**Search among films that contain tin for a specified electron affinity**

The aim is to find which of 11 films that contain tin has an electron affinity of 6.2 eV, to within 0.1 eV. The electron affinity is calculated for one candidate at a time with PBE in GPAW.

The candidates and their mean nearest-neighbour distance, as obtained in earlier calculations, are tabulated below.

| candidate | crystal structure | film | mean nearest-neighbour distance (Å) |
|---|---|---|---|
| BaAg2SnSe4(010) | I222 | 3.9 Å | 2.6214 |
| Si2SnO6(001) | C2/c | 10.2 Å | 1.7021 |
| GeSn2C(11-20) | P3m1 | 3.9 Å | 2.2186 |
| GeSnO4(110) | I4_1md | 7.0 Å | 1.9118 |
| SnPbSe2(11-20) | R-3m | 4.3 Å | 2.7911 |
| Ge2SnTe2Se(11-20) | P3m1 | 6.3 Å | 2.6732 |
| Mg6SiGeSn(100) | Imm2 | 4.6 Å | 2.7207 |
| SnO2(010) | Pbcn | 11.7 Å | 2.0311 |
| SnS2(001) | Fd-3m | 13.2 Å | 2.5561 |
| BaSnF6(11-20) | R-3 | 7.6 Å | 2.0865 |
| Sn2PbS3(10-10) | P-3m1 | 10.8 Å | 2.6977 |

In earlier work on films that contain tin, those with a larger mean nearest-neighbour distance were mostly found to have a smaller electron affinity. Candidates are picked with this in mind.

Starting with Ge2SnTe2Se(11-20) gives an electron affinity of 4.2 eV.

The result lies below the target. The next choice, SnO2(010), has a smaller mean nearest-neighbour distance of 2.0311 Å and gives 6.3 eV.

This meets the target of 6.2 eV to within tolerance, and the search among the crystals ends.